At what share of Mg replaced by Cd does the mean nearest-neighbour distance of MgZnO2 (R3m) come to 2.0092 Å, to within 0.0020 Å? I looked for it with r2SCAN+D3(BJ)-ATM, run in the unnamed plane-wave code. The runs are limited to 0, 33.3, 66.7 and 100 %.

The first run, at 66.7 %, gives 1.9900 Å.

This is too low. I needed a second point to see the direction. At 33.3 % I get 1.9732 Å.

The result moved away from the target. The next run, at 100 % on the other side, gives 2.0103 Å.

That is close enough to the target of 2.0092 Å, and I stopped there.

For exactly 2.0092 Å, interpolation between the runs gives about 98.2 %.